A search among crystals that contain ruthenium for a chosen formation energy

Among 12 crystals that contain ruthenium, we look for a formation energy of -2.56 eV/atom, within 0.10 eV/atom. Calculations with LDA in VASP 6.6.1 test the candidates one after another. The table lists the known mean atomic mass of each candidate:

```
candidate           mean atomic mass (u)
Ta2RuN3 (P-6)                         84
La2InRuO6 (Fm-3m)                     59
Zr2NbRu3Si3 (Amm2)                    74
NiRu5 (P-6m2)                         94
Ca2TiRuO6 (P4/mmm)                    33
Sr2RuSnO6 (I4/m)                      49
NiRuSi2 (P2_1)                        54
Ir3RuSi3Ge (R3)                      104
VRuO4 (P2_1/c)                        36
TiV2RuO8 (Imm2)                       32
Nb3Ru (Fm-3m)                         95
Fe3RuC4 (R3)                          40
```

A rule from earlier results applies to crystals that contain ruthenium. Those with a higher mean atomic mass mostly have a higher formation energy. So the mean atomic mass guides the choice. We start with Ta2RuN3. The result is -0.73 eV/atom. Too high. We move to a lower mean atomic mass and pick Fe3RuC4 (40 u). The result is 0.45 eV/atom. This goes against the rule of thumb. Fe3RuC4 moved the result away from the target. Other factors matter besides mean atomic mass. The search continues. Being above the target, the result points toward a lower mean atomic mass, so we calculate TiV2RuO8 (32 u) and find -2.61 eV/atom. It meets the tolerance. This crystal is the answer, found after three runs.